Goal: a c-axis phonon-limited electron mobility at 300 K of 97.49 cm²/(V s), within 20.00 cm²/(V s), among 13 crystals that contain scandium. Candidates are run singly with PBEsol in Quantum ESPRESSO. For the mobility, the bands were fitted to HSE06 in VASP, and the electron–phonon couplings come from a GGA in Quantum ESPRESSO.

The effective electron mass of each candidate is known from earlier calculations and is listed below.

| candidate | structure | electron mass (mₑ) |
|---|---|---|
| YScN2 | P3m1 | 0.69 |
| Sc2GaN3 | I4/mmm | 0.24 |
| ScGa2N3 | I-4m2 | 0.25 |
| ScAl2N3 | I-4m2 | 0.45 |
| ScGaN2 | R3m | 0.22 |
| ScAl2GaN4 | R3m | 0.53 |
| YScAl2N4 | R-3m | 0.33 |
| LiScS2 | R-3m | 0.52 |
| YScN2 | R3m | 0.90 |
| ScAl2InN4 | R-3m | 0.48 |
| ScAl2InN4 | R3m | 0.57 |
| Sc2GaN3 | P-3m1 | 0.38 |
| ScAlN2 | R-3m | 0.35 |

For crystals that contain scandium, earlier results link a larger effective electron mass to a lower c-axis phonon-limited electron mobility at 300 K in most cases. This trend guides which candidate comes next. Starting with ScGa2N3, the calculated c-axis phonon-limited electron mobility at 300 K is 990.75 cm²/(V s). The value is too high. YScN2 (R3m), whose effective electron mass is larger at 0.90 mₑ, gives 25.19 cm²/(V s). To raise the value, ScAl2InN4 (R3m) (effective electron mass 0.57 mₑ, so smaller) is tried: 120.50 cm²/(V s). From a straight line through the last two points, the target lies at an effective electron mass of roughly 0.65 mₑ. YScN2 (P3m1), with 0.69 mₑ, comes closest and gives 93.25 cm²/(V s). The result lies within the tolerance, so the search stops at this crystal.